Which of the films with (11-20) faces has the wanted surface energy

The target is a surface energy of 0.20 J/m², within 0.05 J/m². There are 11 films with (11-20) faces to choose from. Candidates are calculated one by one, using SevenNet-l3i5 in SevenNet. The mean nearest-neighbour distance of every candidate is known from earlier calculations. Here they are.

```
candidate         crystal structure    film  mean nearest-neighbour distance (Å)
Ca2BrN(11-20)                  R-3m   5.5 Å                                2.481
HgCdTe2(11-20)                 P3m1   9.2 Å                                2.818
ZnAl(11-20)                    R-3m   5.7 Å                                2.571
In4P3N(11-20)                   R3m  10.2 Å                                2.390
CdSe(11-20)                wurtzite   4.3 Å                                2.599
SnGeSiC(11-20)                 P3m1   5.6 Å                                2.046
MgAlInO4(11-20)                 R3m   4.9 Å                                1.916
NbWMo(11-20)                   P3m1   4.5 Å                                2.544
Al2GaInN4(11-20)               P3m1   8.1 Å                                1.904
ZnSiN2(11-20)                   R3m   6.1 Å                                1.762
AlBiO3(11-20)                   R3c  10.8 Å                                1.952
```

Among films with (11-20) faces, a larger mean nearest-neighbour distance mostly goes with a lower surface energy. Earlier results show this. We use it to pick the next candidate.

1. Start with NbWMo(11-20). The calculation gives 2.53 J/m².
2. The value is too high. The next crystal, HgCdTe2(11-20), has a larger mean nearest-neighbour distance: 2.818 Å. It gives 0.10 J/m².
3. The value falls short. So the search moves to a smaller mean nearest-neighbour distance. Next is CdSe(11-20), with 2.599 Å. It yields 0.20 J/m².

The value lies within the tolerance. The crystal we wanted has been found.